Biaxial strain in the (001) plane required for a given mean nearest-neighbour distance in NiF2 (rutile)

Calculations (PBEsol, GPAW) are used to find at which biaxial strain in the (001) plane the mean nearest-neighbour distance of NiF2 (rutile) equals 1.9493 Å, to within 0.0030 Å. The available settings are limited to -2.4, -1.2, 0, +1.2 and +2.4 %.

Starting at +1.2 %, a value of 1.9982 Å is found.

The value so far is too high. Since stretching a crystal usually moves its atoms apart, the next setting was taken on the side this indicates: 0 %, which gave 1.9845 Å.

The last two runs, joined by a straight line, put the target near −3.1 %. At −2.4 %, the nearest available setting, 1.9491 Å is obtained.

This meets the target of 1.9493 Å within the tolerance. No further runs were made.

A record of all runs, in chronological order, is given below.

\begin{tabular}{lr}
\hline
strain (\%) & mean nearest-neighbour distance (Å) \\
\hline
1.2 & 1.9982 \\
0 & 1.9845 \\
-2.4 & 1.9491 \\
\hline
\end{tabular}